For Ga3AlN4 (Pmc2_1), the share of Ga replaced by In giving a lattice parameter b of 11.240 Å within 0.090 Å is sought by calculation (PBE, Quantum ESPRESSO). Runs can be set up at 0, 50, 83.3 and 100 %. Intermediate settings are not possible.

At 0 % the first run gives 11.067 Å. The starting setting was the end of the available range, and its value was too low. The search can move in one direction only. Next: 83.3 %, giving 11.840 Å. Between 0 % and 83.3 %: next setting 50 %, result 11.541 Å. 0 % and 50 % are adjacent settings. The target 11.240 Å lies between their results, but neither is within tolerance. Closest: 0 %, with 11.067 Å. Linear interpolation between the two reaches the target at about 18 %.